Search for the biaxial strain in the (001) plane at which Rb2Se (antifluorite) reaches a target volume per atom

Sought: the biaxial strain in the (001) plane at which Rb2Se (antifluorite) has a volume per atom of 44.81 Å³, within 0.10 Å³. Calculated with r2SCAN in VASP. No settings other than -1.2, 0, +1.2 and +2.4 % are available for runs.

Starting at -1.2 % gives 42.88 Å³. The value so far is too low. Since stretching a crystal usually gives it more volume, the next run uses +1.2 %, which gives 44.14 Å³. Taking the last two runs as a straight line, the target falls at about +2.5 %. The closest setting available, +2.4 %, yields 44.79 Å³. This is within the tolerance. The search is complete after three runs.